### Finding the pressure that gives CdF2 (fluorite) a desired volume per atom

We next determine the pressure that gives CdF2 (fluorite) a volume per atom of 12.0 Å³, within 0.1 Å³, through a series of r2SCAN calculations in GPAW 26.7.0. Runs are available at 0, 4, 8 and 12 GPa and at no other settings.

The first run, at 0 GPa, gives 13.0 Å³. The value so far is too high. Since pressure lowers the volume per atom, the next run moved to 4 GPa, which gave 12.6 Å³.

The direction was right, but the step was too small. A run at 8 GPa gives 12.3 Å³. The linear estimate based on the last two runs is about 12.0 GPa. Running at 12 GPa, the nearest setting on offer, gives 12.0 Å³. This is close enough to 12.0 Å³ to satisfy the tolerance, and the search stops at this point.